The task is to find the biaxial strain in the (001) plane at which Al3In3Co2Ag2 (Pm) has a mean nearest-neighbour distance of 2.5055 Å, within 0.0010 Å. I use vdW-DF-C09 calculations in SIESTA for it. Keep in mind that the setup allows -4.5, -3, -1.5 and 0 % and nothing else.

The first result, at -1.5 %, is 2.5131 Å.

At this point the result is too high, and stretching a crystal usually moves its atoms apart. That points to -4.5 %, and the run there gives 2.4989 Å.

From the last two runs, a linear estimate gives about -3.1 %. The nearest available setting is -3 %, and there I get 2.5050 Å.

That meets the target: at -3 % the value is 2.5050 Å, after three runs in all.